The question is which of 12 films with (11-20) faces has an electron affinity of 3.4 eV, within 0.1 eV. The electron affinity is calculated with HSE06@PBE in GPAW 26.7.0, one candidate at a time. The calculations rest on structures relaxed earlier with PBE.

The following table collects the band gap of each candidate from earlier calculations.

| candidate | crystal structure | film | band gap (eV) |
|---|---|---|---|
| CsKBr2(11-20) | R-3m | 5.0 Å | 5.17 |
| Ba2SO(11-20) | P3m1 | 9.2 Å | 3.08 |
| MgZnTe2(11-20) | P3m1 | 4.5 Å | 3.52 |
| GaAs(11-20) | wurtzite | 4.1 Å | 2.44 |
| AlInP2(11-20) | R3m | 6.1 Å | 1.30 |
| KBrO3(11-20) | R3m | 6.0 Å | 6.29 |
| Zn3Se2S(11-20) | P3m1 | 8.0 Å | 2.99 |
| Al2CO(11-20) | P-6m2 | 6.9 Å | 3.23 |
| Ga3InP4(11-20) | P3m1 | 5.9 Å | 1.79 |
| MgZnO2(11-20) | R3m | 9.8 Å | 3.54 |
| GaIn2As3(11-20) | – | 11 Å, As at the surface | 1.15 |
| Cs2IF(11-20) | R-3m | 7.2 Å | 4.15 |

Within films with (11-20) faces, those with a larger band gap have mostly shown a smaller electron affinity in earlier results, and the selection follows this rule.

Calculation starts with Cs2IF(11-20), whose electron affinity comes out at 1.5 eV.

Since the result falls short of the target, the next choice is Ga3InP4(11-20), whose band gap of 1.79 eV is smaller. It yields 4.2 eV.

A straight line through the last two results puts the target at a band gap of about 2.49 eV. Of the remaining candidates, GaAs(11-20) comes nearest with 2.44 eV and gives 3.4 eV.

This is the crystal that matches 3.4 eV, found after three runs.